The study searches 10 crystals that contain nickel for one with a volume per atom of 14.529 Å³, within 0.400 Å³. We compute the volume per atom for one candidate after another, using MACE-MPA-0 in MACE.

The table lists the mean atomic mass of each candidate, which is already known.

```
candidate   structure  mean atomic mass (u)
Ni4CuAgTe8      F-43m                 101.9
Ce2NiSi3        P-6m2                  70.5
FeNiC2O6          R-3                  23.5
MnNiP           P-62m                  48.2
In3Ni3Sb2        Pmm2                  95.5
TiFeNiPt         P4mm                  89.4
CaCoNiSb2       I-4m2                  80.2
Al3Ni2Cu         Cmmm                  43.6
La4Ni3O8       I4/mmm                  57.3
MgNi4S6           R-3                  41.0
```

Earlier work on crystals that contain nickel shows the volume per atom mostly rising together with the mean atomic mass, so candidates with a higher mean atomic mass are expected to have a larger volume per atom.

FeNiC2O6 comes first and gives 9.688 Å³.

Since the value lies below the target, we choose a higher mean atomic mass and calculate MnNiP (48.2 u), which gives 11.347 Å³.

From a linear estimate, the target lies at a mean atomic mass of about 95.6 u. Among the candidates left, In3Ni3Sb2 is closest with 95.5 u, giving 21.119 Å³.

A linear estimate from the last two results suggests a mean atomic mass of about 63.6 u. Among those left, La4Ni3O8 is nearest, at 57.3 u. Its result is 14.376 Å³.

This crystal meets 14.529 Å³, and the search concludes.